Finding the pressure that gives GaIn3Cu4O8 (P2/m) a target minimum direct gap

The target is a minimum direct gap of 3.13 eV for GaIn3Cu4O8 (P2/m), with a tolerance of 0.03 eV, and the setting to be varied is the pressure. The calculations are done with r2SCAN0 in VASP. All structures entering these calculations had previously been relaxed with PBEsol. Only the settings 0, 3, 6 and 12 GPa are available for the runs.

The first calculation, at 0 GPa, gives 2.89 eV. With the first run at an extreme setting and its value too low, all remaining choices lay on one side. Of these, 3 GPa was taken next. Its result was 2.99 eV. The last two runs define a straight line that crosses the target at about 7.2 GPa. Of the available settings, 6 GPa is closest, and it yields 3.07 eV. Since the target has not yet been reached but the direction is correct, the next calculation goes further, to 12 GPa, and gives 3.20 eV. The search ends without a setting that meets the target of 3.13 eV. It lies between the results of 6 GPa and 12 GPa, two neighbouring settings, and neither is close enough. The nearer one is 6 GPa, which gives 3.07 eV. Joining the two results by a straight line, one would expect to reach the target at about 8.8 GPa.